Using PBE in VASP, we calculate the formation energy of 9 crystals of space group Im-3 one after the other until one reaches −0.1147 eV/atom within 0.0100 eV/atom.

The following table gives, for every candidate, the mean nearest-neighbour distance known from earlier calculations.

| candidate | mean nearest-neighbour distance (Å) |
|---|---|
| CaFe4Sb12 | 2.6076 |
| LaRu4Sb12 | 2.6901 |
| SrFe4Sb12 | 2.6177 |
| Al12Mo | 2.7326 |
| LaRu4As12 | 2.5142 |
| CoAs3 | 2.3449 |
| CaOs4Sb12 | 2.7053 |
| LaRu4P12 | 2.3659 |
| FeSb3 | 2.5496 |

The choice of candidates draws on earlier results for crystals of space group Im-3: within this group, a higher formation energy mostly accompanies a larger mean nearest-neighbour distance.

The search starts with LaRu4P12. Its formation energy is −0.7057 eV/atom. Too low a value calls for a larger mean nearest-neighbour distance. With 2.7326 Å, Al12Mo fits, and its calculation yields −0.1203 eV/atom. The result meets the target of −0.1147 eV/atom, so this crystal is the one sought.